Finding the pressure at which HfWO5 (I4mm) reaches a target volume per atom

For HfWO5 (I4mm), we look for the pressure that brings the volume per atom to 17.377 Å³, allowing a deviation of 0.090 Å³, and we do so by running PET-OMAD-S calculations in UPET 0.3.1. In answering this, we are restricted to the settings at which a run can be made, namely 0, 2.5, 5 and 10 GPa.

At 0 GPa, the first calculation gives a value of 19.173 Å³. We know that pressure lowers the volume per atom. With the current value too high, this points us toward 5 GPa, and the run there gives 18.459 Å³.

A straight line through the last two runs reaches the target at about 12.6 GPa. The nearest available setting is 10 GPa, which gives 17.347 Å³. Since this is within the tolerance of the target, the search ends at this point.